Among 8 crystals of space group C2/c, we look for one whose density comes to 4.369 g/cm³, with a tolerance of 0.300 g/cm³. We compute the density candidate by candidate, using PBEsol in VASP 6.6.1.

The table below lists the known mean atomic mass of each candidate.

\begin{tabular}{lr}
\hline
candidate & mean atomic mass (u) \\
\hline
MnCrCdO4 & 40.48 \\
K2Sn2Se5 & 78.94 \\
La2FeCoO6 & 48.86 \\
Cd2As3I & 96.08 \\
TiTa2W & 148.40 \\
NaMgBO3 & 17.68 \\
Hf2N2O & 80.20 \\
ZnSi2SnO6 & 33.63 \\
\hline
\end{tabular}

Earlier results for crystals of space group C2/c show that those with a higher mean atomic mass mostly have a higher density. I use this to guide the choice. We begin the search with NaMgBO3. Its density comes out as 2.947 g/cm³. With the result below the target, we turn to a higher mean atomic mass. The candidate ZnSi2SnO6 has a mean atomic mass of 33.63 u and gives 4.167 g/cm³. That is close enough to 4.369 g/cm³, and the search ends with this crystal.